We sought the biaxial strain in the (0001) plane at which the minimum direct gap of W3MoTe2Se6 (P3m1) reached 1.05 eV to within 0.01 eV, using LDA calculations in SIESTA 5.4.2. The search was limited to the settings for which runs were possible, namely -1.5, -0.75, 0, +0.75 and +1.5 %.

At −1.5 %, the first result was 1.32 eV. With the first run at one end of the range and its value too high, the remaining settings all lay on one side. We ran −0.75 % next and obtained 1.28 eV.

The previous step fell short, so 0 %, further along, came next. It gave 1.19 eV. A linear estimate from the last two runs put the target near +1.17 %, so we ran at +1.5 %, the closest setting available. It gave 1.05 eV. The value was within the tolerance, which ended the search.